The task is to find the strain along [11-20] under uniaxial stress giving La2O3 (P-3m1) a band gap of 5.08 eV, to within 0.01 eV. Runs are done with G0W0@PBE in ABINIT 10.8.3. Before these calculations, all structures had been relaxed with PBEsol. The available settings are limited to 0, +1, +2 and +3 %.

The first run, at 0 %, gives 5.15 eV. Since the first run, at an extreme setting, came out too high, settings on only one side are left. Next: +1 %, giving 5.12 eV. A linear estimate from the last two runs puts the target near +2.3 %. We run at +2 %, the closest available setting, and get 5.08 eV. The target, 5.08 eV, is met within tolerance. Search complete.

All runs described above, in the order made:

```
strain (%)  band gap (eV)
0                    5.15
1                    5.12
2                    5.08
```